Here is how I searched the 11 crystals of space group P3m1 for one with a minimum direct gap of 4.0 eV, to within 0.1 eV. Each minimum direct gap was calculated separately with HSE06@PBE in GPAW 26.7.0. The geometries come from an earlier relaxation with PBE, not from these calculations.

The mean atomic mass, which did not need calculating, is given for each candidate in the table below.

| candidate | mean atomic mass (u) |
|---|---|
| RbTlSnF6 | 58.1 |
| ZnBeO2 | 26.6 |
| Pb2TeSe | 155.2 |
| Al2Ga3BN6 | 29.8 |
| Al2InSb3 | 89.0 |
| InBSbP | 69.6 |
| MgCd2Se3 | 81.0 |
| BaAlSiH | 48.4 |
| Al2InAs3 | 65.6 |
| Cd3SeS2 | 80.1 |
| Al2InP3 | 43.6 |

In earlier results for crystals of space group P3m1, the ones with a higher mean atomic mass mostly have a smaller minimum direct gap, so I picked candidates with that in mind.

1. The first candidate was BaAlSiH, with a minimum direct gap of 1.5 eV.
2. The value fell short, so I went on to ZnBeO2, whose mean atomic mass of 26.6 u is lower. It came out at 4.0 eV.

That makes this crystal the one being looked for, and the search stops here.